**Search among films that contain aluminium for a given electron affinity**

Candidates are drawn from 12 films that contain aluminium, and for each in turn the electron affinity is calculated with revPBE in SIESTA. The aim is a value of 1.6 eV, within 0.1 eV. Structural relaxation had been carried out earlier with PBEsol.

Values of the band gap from earlier calculations are given for each candidate in the table below.

```
candidate           crystal structure                     film  band gap (eV)
Al2GaIn3As3P3(010)                 Cm                    6.1 Å           0.52
YSc2AlN4(010)                      Cm                    7.9 Å           0.47
Sc3AlIn2N6(100)                  C2/m                   14.3 Å           0.45
ScAlInN3(11-20)                  P3m1                    9.4 Å           0.45
VAlC2(11-20)                   P6_3mc                    4.9 Å           0.43
AlGaInAs3(010)                     Cm                    6.2 Å           0.39
AlAs(10-10)                  wurtzite                    6.9 Å           1.65
GaAlN2(11-20)                    P3m1                    9.4 Å           2.48
Y3AlO6(010)                        Cm                    6.9 Å           3.40
Al3Ga10C2(0001)                     –  12 Å, Al at the surface           0.15
GaAl3N4(11-20)                   P3m1                    7.8 Å           2.56
ScZnAlO4(11-20)                   R3m                    8.0 Å           3.37
```

The choice is guided by earlier results for films that contain aluminium, in which a larger band gap is mostly accompanied by a smaller electron affinity.

ScAlInN3(11-20) is taken first. Its electron affinity is 3.4 eV. The result exceeds the target. The next candidate is therefore GaAlN2(11-20), whose band gap is larger at 2.48 eV, and it yields 3.1 eV. With the result above the target, Y3AlO6(010) follows, having a band gap of 3.40 eV, which is larger. Its result is 1.1 eV. A straight line through the last two results puts the target at a band gap of about 3.17 eV. Of the candidates left, ScZnAlO4(11-20) comes nearest (3.37 eV), and it gives 2.2 eV. The band gap of the wanted crystal should lie between 3.37 eV and 3.40 eV, on the evidence of the results so far and the rule behind the search. No untried candidate is to be found there, so the search stopped after four runs. The nearest result was 1.1 eV, for Y3AlO6(010).